Setting the maximum atomic spin moment of VSnS4 (P2/m) by means of biaxial strain in the (100) plane

The maximum atomic spin moment of VSnS4 (P2/m) depends on the biaxial strain in the (100) plane. The aim is a value of 0.873 μB, within 0.008 μB. The runs use LDA in CP2K 2026.2. A prior relaxation with PBE+D3(BJ) provided the structures for these calculations. Calculations are available only at -3, -1.5, 0, +1.5 and +3 %.

The search starts at +3 %. The result is 0.898 μB. The first run used an extreme setting. Its value was too high. Only settings on one side remain. The next run uses +1.5 %. It gives 0.870 μB.

The result matches the target of 0.873 μB within the tolerance. No further run is needed. Interpolation between the runs puts exactly 0.873 μB at about +1.66 %.